At which share of As replaced by Sb does the mean nearest-neighbour distance of Al5GaAs5P (Pm) reach 2.5395 Å, within 0.0070 Å? Calculations with PET-OMat-S in UPET answer this. The possible settings are 0, 40, 60, 80 and 100 %. Values between them were not calculated.

At 100 %, the first result is 2.5885 Å. A result that is too high at an extreme setting leaves settings on one side only. The search therefore continued with 60 %. This run gave 2.5254 Å. The results at 60 % and 100 % lie on either side of the target. So 80 % is tried next. It gives 2.5436 Å. This is within the tolerance, and the search ended. Interpolation between the runs gives exactly 2.5395 Å at about 75.5 %.